Finding the biaxial strain in the (001) plane that gives SrO (rock salt) the wanted density

This memo describes a search for the biaxial strain in the (001) plane at which SrO (rock salt) has a density of 5.17 g/cm³, within 0.01 g/cm³. Each run is a calculation with LDA in VASP. The available settings are limited to 0, +0.75, +1.5 and +2.25 %, and no runs are possible between or beyond them.

A first run at 0 % gives 5.25 g/cm³. The value so far is too high. Since stretching a crystal usually lowers its density, the next run moves to +1.5 %, which gives 5.13 g/cm³.

The straight line through the last two points crosses the target at about +1.00 %. Running at +0.75 %, the closest available setting, gives 5.19 g/cm³. Between +0.75 % and +1.5 %, two adjacent settings, the result passes through 5.17 g/cm³, yet neither setting lands within the tolerance. The closest result is 5.19 g/cm³, from +0.75 %. A linear estimate places 5.17 g/cm³ at roughly +1.00 %.

All of the runs described above appear in the table below, listed in order of execution.

```
strain (%),density (g/cm³)
0,5.25
1.5,5.13
0.75,5.19
```